We ask at which share of Al replaced by In the formation energy of YAlN2 (P3m1) reaches -1.239 eV/atom, within 0.030 eV/atom, and answer this with SevenNet-0 calculations in SevenNet. Runs are available at 0, 33.3, 66.7 and 100 % and at no other settings.

Beginning at 66.7 %, we find -0.897 eV/atom. This is too high. We needed a second point to see which direction helps and chose 100 %, which gives -0.739 eV/atom. The last step went the wrong way, so the next run is on the other side, at 33.3 %. It gives -1.065 eV/atom.

The direction was right, but the step was too small. A run at 0 % gives -1.247 eV/atom. This is within the tolerance of the target value, so the search ends here after four runs. By interpolation between the runs, the setting for exactly -1.239 eV/atom is about 1.5 %.